Finding the strain along [110] under uniaxial stress that gives SrAg2S2 (I4_1/amd) a chosen uniaxial stress

Using r2SCAN in the unnamed code, we determine the strain along [110] under uniaxial stress at which SrAg2S2 (I4_1/amd) attains a uniaxial stress of 0.638 GPa, to within 0.070 GPa. We compute this quantity only at -2, -1, +1 and +2 %.

Starting at +1 %, we obtain a value of 0.337 GPa. So far the value is too low. The known trend that more stretching needs more tensile stress points toward +2 %, and the run there produces 0.664 GPa. This result lies within the tolerance, and the search ends.